**Finding the pressure that gives SiO2 (rutile) a target minimum direct gap**

I wanted to find the pressure at which SiO2 (rutile) has a minimum direct gap of 7.91 eV, give or take 0.02 eV, and used TASK in GPAW 26.7.0 to get there. All geometries had been relaxed with PBEsol before I ran these calculations. Keep in mind that I can only compute at 0, 2.5, 5 and 7.5 GPa.

First I tried 0 GPa. That gives 7.77 eV. A run at one limit of the range gave a value that is too low. The search can only move inward from there. Next comes 5 GPa, with a result of 8.05 eV. A linear estimate from the last two runs gives roughly 2.5 GPa, so the next run was at 2.5 GPa, the closest I can do, with 7.91 eV. Since this is within the tolerance, I ended the search here.